In this exercise I search 8 crystals that contain cadmium for a band gap of 4.649 eV, within 0.100 eV, calculating one candidate at a time with PBEsol0 in the unnamed plane-wave code. For the structures themselves I relied on a prior relaxation with PBE.

Below is the mean atomic mass of all candidates, known before the search.

```
candidate   structure  mean atomic mass (u)
ZnCd3Se3S         R3m                    84
MgCd2WO6         I4/m                    53
V2MnCdO7           C2                    35
Zn3CdS4          P3m1                    55
V2Cd2O7          C2/m                    40
NbVZnCdO7          P1                    39
ZnCd2Se2S       I-4m2                    80
CdCu2GeTe4        I-4                   103
```

Among crystals that contain cadmium, earlier results show that a higher mean atomic mass mostly comes with a smaller band gap. So I use the mean atomic mass to decide which candidate to try. The first candidate is ZnCd2Se2S, and its band gap comes out as 2.253 eV. This is too low, so I take a crystal with a lower mean atomic mass next: NbVZnCdO7, whose mean atomic mass is 39 u. It gives 5.085 eV. By a straight line through the two latest results, the target should lie at a mean atomic mass near 45 u. The remaining crystal closest to this is V2Cd2O7 (40 u). Its result is 4.627 eV. That fits 4.649 eV within the tolerance, and the search ends after three runs.